Among 15 crystals that contain gallium, a crystal with a volume per atom of 28.0 Å³ within 0.7 Å³ is sought. The candidates are calculated one after another with rev-vdW-DF2 in VASP.

The mean atomic mass is already known for each candidate and is listed in the following table.

| candidate | mean atomic mass (u) |
|---|---|
| GaIn3Se3S (Cm) | 85.39 |
| GaB2N3 (P-6m2) | 22.23 |
| AlGa5As6 (P3m1) | 68.76 |
| GaB2N3 (C2/m) | 22.23 |
| YGa2BN4 (P3m1) | 36.90 |
| GaInTe2 (P-6m2) | 109.94 |
| GaBAs2 (P-6m2) | 57.59 |
| Ga2SeS (P-6m2) | 62.62 |
| Sc2GaCu (P4/mmm) | 55.80 |
| Ga2BiCl (P-6m2) | 95.97 |
| GaIn5As6 (P31m) | 91.11 |
| SrGa2 (P6/mmm) | 75.69 |
| Ga2Pb2S5 (P-3m1) | 79.35 |
| GaCBr (P-3m1) | 53.88 |
| GaInS2 (I4/mcm) | 62.17 |

Earlier results indicate that, within crystals that contain gallium, the volume per atom mostly rises with the mean atomic mass: those with a higher mean atomic mass have a larger volume per atom. The search was directed on this basis.

The first candidate is GaInS2, for which a volume per atom of 23.1 Å³ is obtained. To raise the result, a crystal with a higher mean atomic mass is selected: Ga2Pb2S5 (79.35 u). Its calculation yields 21.9 Å³. Against the expected trend, Ga2Pb2S5 gives a value further from the target. Evidently the mean atomic mass is not the sole factor, and further candidates are examined. To raise the result, a crystal with a higher mean atomic mass is selected: GaInTe2 (109.94 u). Its calculation yields 33.5 Å³. From a straight line through the last two points, the target is expected near a mean atomic mass of 95.44 u. Among those remaining, Ga2BiCl (95.97 u) is nearest, and its calculation gives 29.4 Å³. A straight-line estimate through the latest two results gives a mean atomic mass of about 91.20 u. Of the candidates not yet calculated, GaIn5As6 lies nearest, at 91.11 u, and yields 28.1 Å³. This crystal meets the target within the tolerance and is thus the one being looked for.